The workflow calculates the isotopically pure lattice thermal conductivity at 300 K of 9 crystals that contain cadmium, one at a time. It stops when a result lies within 0.30 W/(m K) of 1.67 W/(m K). The calculations use PBEsol in the unnamed plane-wave code.

Each candidate has a transverse speed of sound from earlier calculations. These values are collected in the following table.

| candidate | structure | transverse speed of sound (km/s) |
|---|---|---|
| Zn3CdSeS3 | P3m1 | 2.40 |
| Mg2Cd2TeS3 | R3m | 2.02 |
| Mg2CdSeS2 | Cmc2_1 | 2.18 |
| CdS | zinc blende | 1.91 |
| Cd2HgS3 | P3m1 | 1.72 |
| Cd3HgTe2Se2 | P3m1 | 1.47 |
| MgCd5Te4Se2 | P3m1 | 1.56 |
| Zn2Cd2Te3Se | P3m1 | 1.70 |
| Cd5Se4S | R3m | 1.69 |

For crystals that contain cadmium, earlier results show a trend. Where the transverse speed of sound is higher, the isotopically pure lattice thermal conductivity at 300 K is mostly higher. The choice of candidates follows this trend.

Candidate one is Cd5Se4S. It yields 6.95 W/(m K). This result is too high. The next candidate therefore has a lower transverse speed of sound. It is Cd3HgTe2Se2, with a transverse speed of sound of 1.47 km/s. Its result is 1.60 W/(m K). The target of 1.67 W/(m K) is met by this crystal. The search stops after two runs.